Target: a formation energy of 0.00 eV/atom for Sb2Te3 (single layer), within 0.01 eV/atom. Variable: share of Te replaced by S. Method: LDA in VASP 6.6.1. Only the following settings are available: 0, 33.3, 66.7, 83.3 and 100 %.

First run: 100 %, giving -0.27 eV/atom.

A value that is too low at an end setting leaves one direction open. The search takes that direction. 66.7 % gives -0.14 eV/atom.

The last two runs define a straight line. It hits the target near 31 %. The run at 33.3 %, the nearest setting, gives -0.06 eV/atom.

By a linear estimate the target lies near 8 %. The nearest setting available is 0 %. Result: 0.01 eV/atom.

The target was 0.00 eV/atom. This result is within the tolerance, so the search ends.